At what biaxial strain in the (0001) plane does the volume per atom of CdGeP2 (R3m) come to 24.2 Å³, give or take 0.1 Å³? This search answers the question with PET-OMat-S calculations run in UPET. Runs are available at -3, -1.5, 0, +1.5 and +3 % and at no other settings.

We begin at 0 % and obtain 23.9 Å³.
The value obtained so far is too low. Since stretching a crystal usually gives it more volume, the next run uses +3 %, which gives 24.9 Å³.
At +1.5 %, the available setting closest to the linear estimate of +0.9 % from the last two runs, the result is 24.4 Å³.
The target of 24.2 Å³ is bracketed by the results of the adjacent settings 0 % and +1.5 %, and neither result lies within the tolerance. This ends the search without a match. The best available is +1.5 %, with 24.4 Å³, while a straight line between the two results gives about +0.9 % as the setting that would reach the target.